The aim is to find, among 12 crystals that contain sulfur, one with a maximum zone-centre phonon frequency without LO shift of 227 cm⁻¹ ± 20 cm⁻¹. Candidates are calculated one by one with MACE-MPA-0 in MACE.

Known values of the mean atomic mass for all candidates:

| candidate | structure | mean atomic mass (u) |
|---|---|---|
| TaNbCS | Imm2 | 79.48 |
| ZnHgPbS3 | P3m1 | 94.89 |
| AlAuS2 | P-3m1 | 72.02 |
| SnSb2Te2S2 | I-4m2 | 97.36 |
| ZnSiCS | P3m1 | 34.38 |
| Mg7Se6S | Imm2 | 48.29 |
| GaIn3S6 | R3 | 60.65 |
| Mg2Zn3CdS6 | P3m1 | 45.79 |
| CsS2O6 | Fd-3m | 32.56 |
| ZrS2O6 | Pa-3 | 27.93 |
| ZnBeCdS3 | P3m1 | 47.16 |
| SrLa3As3S | P-6m2 | 95.15 |

Earlier results for crystals that contain sulfur show that those with a higher mean atomic mass mostly have a lower maximum zone-centre phonon frequency without LO shift. This guides the choice.

We start with ZnBeCdS3, which gives 533 cm⁻¹. To bring the value down, a crystal with a higher mean atomic mass is chosen. This is TaNbCS (79.48 u), which gives 386 cm⁻¹. This is too high. A crystal with a higher mean atomic mass is next: SnSb2Te2S2, with 97.36 u. It gives 221 cm⁻¹. This crystal is the one that was looked for.